Using PBE in VASP, we search 13 crystals of space group I4_1md for one with a minimum direct gap of 3.166 eV, allowing a deviation of 0.070 eV. Candidates are calculated one at a time. The table below collects the formation energy of the candidates, taken from earlier calculations.

| candidate | formation energy (eV/atom) |
|---|---|
| HfSnO4 | -2.567 |
| ZrHfO4 | -3.480 |
| HfSiO4 | -2.923 |
| HfTiO4 | -3.274 |
| Ga2TeS2 | -0.566 |
| Ba2O3 | -2.058 |
| HfGeO4 | -2.500 |
| TiSiO4 | -2.750 |
| TaAlO4 | -2.898 |
| YTaO4 | -3.198 |
| Au2BrCl | -0.222 |
| Y2TeS2 | -1.520 |
| ScTaO4 | -3.180 |

The choice of candidate is guided by earlier results for crystals of space group I4_1md, in which a higher formation energy mostly came with a smaller minimum direct gap.

For Au2BrCl, the first candidate, the calculated minimum direct gap is 1.991 eV. The value falls short of the target, so we go to a lower formation energy. For Ba2O3 (formation energy -2.058 eV/atom), the result is 3.173 eV. The search ends with Ba2O3, whose value of 3.173 eV meets the target.